The aim is to find, among 14 films that contain carbon, one with an ionisation energy of 6.389 eV (tolerance 0.200 eV). Each candidate is calculated in turn with PBEsol in Quantum ESPRESSO. The table lists the mean nearest-neighbour distance for each candidate, from previous calculations.

```
candidate           crystal structure                   film  mean nearest-neighbour distance (Å)
Al2CO(11-20)                    P-6m2                  3.5 Å                                 1.90
Cs4CuRhC4(11-20)                P-3m1                 11.2 Å                                 2.12
TiSiGeC(11-20)                   P3m1                  5.4 Å                                 2.01
CaC2(010)                        C2/c                  4.1 Å                                 1.65
LaCO(010)                        C2/m                  7.9 Å                                 1.94
KCaCO3F(11-20)                      –  8 Å, O at the surface                                 1.76
MgC2(001)                      I4/mmm                  8.4 Å                                 1.57
Si5Ge4C(11-20)                    R3m                  3.8 Å                                 2.19
VAlC2(10-10)                   P6_3mc                  5.7 Å                                 1.95
CsRb3CuIrC4(11-20)               P3m1                 10.9 Å                                 2.08
CO2(100)                     P4_12_12                  8.1 Å                                 1.31
Si2GeC(010)                        Cm                  8.5 Å                                 1.99
In2CO(11-20)                    P-6m2                  3.9 Å                                 2.14
Si4GeC(110)                       P-1                 13.8 Å                                 2.01
```

Among films that contain carbon, a larger mean nearest-neighbour distance has mostly gone with a lower ionisation energy in earlier results, so the search uses that.

1. Starting with VAlC2(10-10), the ionisation energy comes out as 5.219 eV.
2. That is below target. Next is KCaCO3F(11-20), with a smaller mean nearest-neighbour distance of 1.76 Å. Result: 5.760 eV.
3. Fitting a line through the last two results gives a mean nearest-neighbour distance of roughly 1.54 Å. Of the remaining crystals, MgC2(001) comes closest with 1.57 Å, and gives 6.712 eV.
4. Linear estimate from the last two points: mean nearest-neighbour distance about 1.63 Å. Nearest candidate left: CaC2(010) at 1.65 Å. Result: 5.864 eV.

Nothing found. Going by the data collected and the rule the search follows, the window for mean nearest-neighbour distance is 1.57 Å to 1.65 Å, and no remaining candidate sits inside it. The nearest value came from MgC2(001): 6.712 eV.